# Screening crystals that contain selenium for a chosen bulk modulus

Runs with WC in SIESTA 5.4.2 are used to find a crystal with a bulk modulus of 50.8 GPa, within 1.0 GPa. There are 11 crystals that contain selenium to choose from, and they are calculated one at a time. Previous calculations provide the volume per atom of all candidates. The table below lists them.

| candidate | volume per atom (Å³) |
|---|---|
| SrSe2 (I4/mcm) | 27.086 |
| ZnAlPSe (R3m) | 21.741 |
| CdSe (rock salt) | 22.229 |
| BaCa2PbSe (P4/mmm) | 36.577 |
| Sn3TeSe2 (Immm) | 28.712 |
| Sn2SeS3 (R-3m) | 24.267 |
| NaSbSe2 (R-3m) | 25.848 |
| Hg2TeSe (R3m) | 32.095 |
| Mg5Cd3Se8 (P222) | 27.040 |
| Cd2PbSe2S (P-3m1) | 23.650 |
| Zn3Cd2Se2S3 (R3m) | 23.107 |

For crystals that contain selenium, earlier results link volume per atom and bulk modulus. A higher value of one mostly comes with a lower value of the other. The choice of candidates follows this. Mg5Cd3Se8 is calculated first. It gives 53.0 GPa. This is above the target. The next crystal is Sn3TeSe2, whose volume per atom of 28.712 Å³ is larger. It gives 51.6 GPa. The target of 50.8 GPa is reached within the tolerance. This crystal is the answer, found after two runs.